# Finding the biaxial strain in the (001) plane for a target minimum direct gap in ZnO (P4_2/mnm)

The question is at which biaxial strain in the (001) plane the minimum direct gap of ZnO (P4_2/mnm) reaches 0.64 eV, within 0.01 eV. Calculations with PBEsol in VASP answer it. The available settings are limited to 0, +1, +2 and +3 %.

The search starts at 0 %. The result is 0.69 eV.

With the starting setting at the edge of what is available and its result above the target, the search can only proceed in one direction. It moves to +1 %, where the calculation returns 0.64 eV. The result falls inside the tolerance. The search is complete.